## Identification of a crystal with a given formation energy among crystals that contain silver

Calculations with HSE06 in VASP 6.6.1 are used to find, among 10 crystals that contain silver, one with a formation energy of -0.4367 eV/atom within 0.0200 eV/atom. Each calculation treats a single candidate. From earlier calculations, the volume per atom of the candidates is as follows.

| candidate | volume per atom (Å³) |
|---|---|
| Zn2GaAgS4 (Ama2) | 20.890 |
| AlAgTe2 (P-4m2) | 30.773 |
| Ag2HgSiTe3S (Cm) | 29.807 |
| CdAg2SnTe3S (Cc) | 31.530 |
| InAgTeSe (Pc) | 31.170 |
| GaAgHg2S4 (I-42m) | 23.856 |
| AlGa3Ag4Te8 (C2) | 30.824 |
| AgGaS2 (I-42d) | 21.706 |
| CdAg2SnTe4 (I-42m) | 34.079 |
| AlAgS2 (P3m1) | 18.354 |

Within crystals that contain silver, those with a larger volume per atom have in earlier results mostly shown a higher formation energy. The next candidate is chosen with this in mind.

1. Zn2GaAgS4 is calculated first and gives -0.7343 eV/atom.
2. Being below the target, the result points to a crystal with a larger volume per atom. For Ag2HgSiTe3S, with 29.807 Å³, the calculation gives -0.2522 eV/atom.
3. The value lies above the target. Choosing a smaller volume per atom, the next candidate is GaAgHg2S4 at 23.856 Å³, giving -0.4183 eV/atom.

This is the crystal that was looked for, and the search stops here.